### Reaching a target density of states near the Fermi level in Y (fcc) by varying the thickness of a film with (001) faces

The task is to find the thickness of a film with (001) faces that brings the density of states near the Fermi level of Y (fcc) to 2.038 states/eV per atom, within 0.040 states/eV per atom. Each run is a revPBE calculation in Quantum ESPRESSO. The crystal structures were relaxed beforehand with PBEsol. Only the settings 5, 7.5, 9.9 and 12.4 Å are open to us.

The search starts at 12.4 Å, which gives 1.911 states/eV per atom. The search starts at the edge of the range of settings. That first value is already too low. So every remaining candidate lies on one side. Next comes 7.5 Å. The result is 2.372 states/eV per atom.

Between 7.5 Å and 12.4 Å the value crosses the target. So we choose 9.9 Å next, which gives 2.021 states/eV per atom. The result is close enough to 2.038 states/eV per atom. The search is complete after three runs.